Calculations with SevenNet-0 in SevenNet 0.13.0 are used to find the biaxial strain in the (001) plane at which the mean nearest-neighbour distance of Zr3AlN (Cmcm) equals 2.410 Å to within 0.001 Å. Within this work, runs are possible at -1.5, -1, -0.5 and 0 % and at no other settings.

First, 0 % is tried, giving 2.416 Å. It is known that stretching a crystal usually moves its atoms apart. With the present value too high, the next run therefore uses -1 %, which yields 2.410 Å. The tolerance is satisfied at this point, which concludes the search.